# Cd4Te2SeS (P3m1): finding the biaxial strain in the (0001) plane that gives the wanted strain normal to the plane

At what biaxial strain in the (0001) plane does the strain normal to the plane of Cd4Te2SeS (P3m1) come to 1.4 % within 0.1 %? I determined this with WC calculations in Quantum ESPRESSO 7.5. The available runs cover -1.5, -0.75, +0.75 and +1.5 % and nothing in between.

Starting at +0.75 %, I obtain −0.7 %. With the value too low, I used what is known from physics: a crystal that is stretched in a plane usually gets thinner across it. That pointed me to −1.5 %, and the run gave 1.4 %. That is within the tolerance, so I ended the search here after two runs.